On the share of Zn replaced by Mg needed for a given lattice parameter b in Zn4Cd4Te5Se3 (Pm)

Which share of Zn replaced by Mg gives Zn4Cd4Te5Se3 (Pm) a lattice parameter b of 4.5043 Å, within 0.0060 Å, is determined here by calculations with PET-OMat-S in UPET 0.3.1. Runs could be performed at 0, 25, 50, 75 and 100 % and at no other settings.

To begin with, a run at 25 % gives 4.4329 Å. This is too low, and one run does not show which way to go, so a second run is made at 0 %. It gives 4.4066 Å. By a linear estimate from the last two runs, the target lies at about 93 %. At 100 %, the nearest setting available, the value is 4.5305 Å. On a straight line through the two latest results, the target falls at about 79 %, and the run at 75 %, the nearest available setting, gives 4.5007 Å. Since this is within the tolerance of the target value, the search was complete after four runs.